WMo2S6 (Cm), density. Want 6.108 g/cm³, within 0.005 g/cm³. Will scan strain along [010] under uniaxial stress. PBE+D3(BJ) calculations in VASP 6.6.1. We can compute at -1.5, -0.75, 0, +0.75 and +1.5 % and at no other settings.

Started at 0 %. Result: 6.080 g/cm³. Value too low at this point. Stretching a crystal usually lowers its density, so we try -0.75 % next. The run gives 6.106 g/cm³. The result is within the tolerance. The search is finished after two runs.